## BP (zinc blende): mean nearest-neighbour distance controlled by share of B replaced by Al

A series of PBEsol calculations with Quantum ESPRESSO 7.5 was used to identify the share of B replaced by Al at which the mean nearest-neighbour distance of BP (zinc blende) comes to 2.1629 Å, within 0.0200 Å. Calculations are available only at the following settings: 0, 25, 50, 75 and 100 %.

An initial calculation at 50 % yields 2.1096 Å.

The value falls short of the target. To establish the direction of change, a second calculation was performed at 25 %, yielding 2.0492 Å.

The straight line through the last two points meets the target at roughly 72 %. We therefore ran 75 %, the nearest available setting, and obtained 2.1603 Å.

The tolerance is thus satisfied, and the search terminates after three runs.